### Finding a crystal with a specified band gap among crystals that contain silicon

The question is which of 8 crystals that contain silicon has a band gap of 8.73 eV, within 0.10 eV. The band gap is calculated for one candidate at a time with B3PW91 in VASP 6.6.1. Geometries were taken from a previous relaxation with r2SCAN+D3(BJ). The mean atomic mass is already known for every candidate and is listed below.

```
candidate	structure	mean atomic mass (u)
SiTe2	Ibam	94.4
SiS2	Ibam	30.7
SiSe2	CdI2 type	62.0
SiS2	CdI2 type	30.7
SiO2	CdI2 type	20.0
SiTeS	Ima2	62.6
Si4TeS7	P1	38.7
Si2Te3S	P1	78.5
```

Previous results on crystals that contain silicon were used as a guide. For these, a higher mean atomic mass has mostly been accompanied by a smaller band gap. SiTe2 was calculated first and gives 1.25 eV. As the result is below the target, SiO2 was chosen next for its lower mean atomic mass (20.0 u). This gives 8.72 eV. This crystal meets the tolerance and is the one that was looked for.